The task is to find, among 9 crystals that contain bismuth, a crystal whose minimum direct gap is 2.9 eV, to within 0.1 eV. Each candidate is calculated in turn with PBE0 in VASP. Before these calculations, the structures had been relaxed with another method, r2SCAN. Each candidate's mean atomic mass is known in advance. The values are as follows.

| candidate | structure | mean atomic mass (u) |
|---|---|---|
| Ti2Bi2O7 | Fd-3m | 56.9 |
| LiV4BiO12 | P-1 | 34.0 |
| Sn2Bi2O7 | Fd-3m | 69.8 |
| RbMgBi | P4/nmm | 106.3 |
| BiVO4 | I4_1/amd | 54.0 |
| CuBiO2 | P2_1/m | 76.1 |
| CsMgBi | P4/nmm | 122.1 |
| NaMgBi | P4/nmm | 85.4 |
| CuSiBiS | R3m | 83.2 |

The choice is guided by earlier results for crystals that contain bismuth. In these, a higher mean atomic mass mostly comes with a smaller minimum direct gap.

For the first candidate, BiVO4, the minimum direct gap is 4.5 eV. This is too high, so a crystal with a higher mean atomic mass comes next: NaMgBi, with 85.4 u. It gives 1.4 eV. Joining the last two results with a straight line points to a mean atomic mass near 70.2 u. The closest remaining candidate is Sn2Bi2O7, at 69.8 u, which yields 4.9 eV. A linear estimate from the two most recent results suggests a mean atomic mass of roughly 78.7 u. The closest candidate left is CuBiO2, at 76.1 u, which yields 2.9 eV. This matches the target within the tolerance, so this crystal is the one we were looking for.